**Searching among crystals that contain niobium for a crystal with a chosen density of states near the Fermi level**

The aim is to find which of 10 crystals that contain niobium has a density of states near the Fermi level of 0.67 states/eV per atom, within 0.03 states/eV per atom, calculating one candidate at a time with LDA in Quantum ESPRESSO 7.5. Listed here is volume per atom for the candidates, as found in earlier calculations.

```
candidate	structure	volume per atom (Å³)
NbO	Pm-3m	12.0
Nb4VN5	P-6m2	10.1
NbSeS	P6_3mc	19.6
NbN	WC type	10.5
NbN	wurtzite	12.6
NbIrRu2	P4/mmm	14.1
Li2NbOsSe6	R3	19.1
NbCrMo2N4	P-3m1	9.4
TaNbCN	R3m	10.6
NbMo	Cmmm	15.9
```

Earlier results for crystals that contain niobium show that those with a larger volume per atom mostly have a higher density of states near the Fermi level. This guides the choice among the candidates.

A first calculation on TaNbCN yields 0.30 states/eV per atom. The value lies below the target. A candidate with a larger volume per atom is needed. NbMo, at 15.9 Å³, gives 0.59 states/eV per atom. Since the result is too low, Li2NbOsSe6 is chosen next for its larger volume per atom of 19.1 Å³, and it gives 0.67 states/eV per atom. The target is reached with Li2NbOsSe6, at 0.67 states/eV per atom. In total, three runs were needed.